A crystal is sought among 16 crystals that contain iodine whose formation energy lies within 0.07 eV/atom of -1.93 eV/atom. The candidates are calculated in turn with PBE, run in VASP. Earlier calculations have already determined the volume per atom of each candidate. These values are listed here.

\begin{tabular}{lrr}
\hline
candidate & structure & volume per atom (Å³) \\
\hline
CsCaIBr2 & Pmma & 41.65 \\
Cs2SnPbI6 & P4/mmm & 51.39 \\
KIO4 & I4\_1/a & 18.59 \\
CsBaI2Cl & P4/mmm & 56.01 \\
CsPbICl2 & Pmmm & 42.58 \\
Cu3I2Br & Cm & 26.59 \\
Sr2H3I & P-3m1 & 20.10 \\
BaIF & P4/nmm & 30.14 \\
Cs2RbSn3I9 & P-3m1 & 49.45 \\
LaPd3I2N2 & Cc & 24.25 \\
Na4AsI & I4/mmm & 32.27 \\
Cs2RbPb3I9 & P-3m1 & 52.16 \\
Cs2SnICl5 & I4mm & 37.20 \\
YPd3I2N2 & Cc & 23.21 \\
NiAgAsI & R3m & 22.39 \\
TlGeI3 & Cmcm & 38.36 \\
\hline
\end{tabular}

For crystals that contain iodine, earlier results suggest that a larger volume per atom usually comes with a lower formation energy, so the choice follows that trend. We start with NiAgAsI, which gives 0.02 eV/atom. The last value is too high. Choosing a larger volume per atom leads to Cs2RbPb3I9, with a volume per atom of 52.16 Å³, which gives -1.11 eV/atom. Since the value exceeds the target, we turn to a crystal with a larger volume per atom, CsBaI2Cl (56.01 Å³). Its result is -1.94 eV/atom. The search ends here after three runs: this crystal meets the target.